This section concerns the thickness of a film with (110) faces needed for the electron affinity of CdSe (zinc blende) to reach 4.431 eV, within a tolerance of 0.020 eV. I ran PBEsol calculations in GPAW 26.7.0 at successive settings. Calculations can be carried out only at the following settings: 6.5, 8.6, 10.8 and 12.9 Å.

I started the search at 8.6 Å, which gave 4.349 eV. The result is too low, but one point cannot show the direction of change, so I added a run at 10.8 Å. This gave 4.444 eV. I consider the search complete at 10.8 Å, where I obtain 4.444 eV. In all, it required two runs.